### Finding the biaxial strain in the (001) plane that gives Mg3ZnO4 (C2/m) a target minimum direct gap

The task is to find the biaxial strain in the (001) plane that gives Mg3ZnO4 (C2/m) a minimum direct gap of 5.168 eV, to within 0.010 eV. The runs use mBJ in VASP. Each crystal structure had been relaxed with PBE beforehand. Calculations are available only at the following settings: 0, +0.5, +1 and +1.5 %.

The first run, at 0 %, gives 5.319 eV. Starting at an extreme setting gave a value above the target. The remaining candidates therefore all lie on one side, and +1 % is tried next. The result is 5.172 eV. That falls within the tolerance, which ends the search. It took two runs in total.